Which of 11 crystals of space group P3m1 has an effective electron mass of 0.28 mₑ, within 0.01 mₑ? I calculate the effective electron mass candidate by candidate with GLLB-SC in GPAW. I took the crystal structures from a previous relaxation with PBEsol. Earlier calculations give the following band gap for the candidates.

\begin{tabular}{lr}
\hline
candidate & band gap (eV) \\
\hline
AlGaAsP & 2.0 \\
YGa4InN6 & 1.7 \\
CaZn2O3 & 3.1 \\
Be2HgS3 & 2.2 \\
AlGa5N6 & 3.6 \\
CaZn3S4 & 3.6 \\
Al4GaInSb6 & 0.7 \\
MgCdTe2 & 2.4 \\
SrZnCdAs2 & 0.5 \\
ZnHgPbS3 & 1.9 \\
Ga2AsP & 1.6 \\
\hline
\end{tabular}

I guide the choice by a trend seen in earlier results for crystals of space group P3m1: those with a larger band gap mostly have a larger effective electron mass.

The first candidate is AlGaAsP, which gives 0.34 mₑ. Too high. The next candidate has a smaller band gap: Ga2AsP (1.6 eV). The result is 0.18 mₑ. The linear estimate points to a band gap of about 1.9 eV. I take ZnHgPbS3, whose band gap of 1.9 eV is nearest among the remaining ones, and get 0.23 mₑ. Outcome: no crystal found. The window for the band gap set by the results and the search rule runs from 1.9 eV to 2.0 eV, and I have no untried candidate inside it. Closest result: ZnHgPbS3, 0.23 mₑ.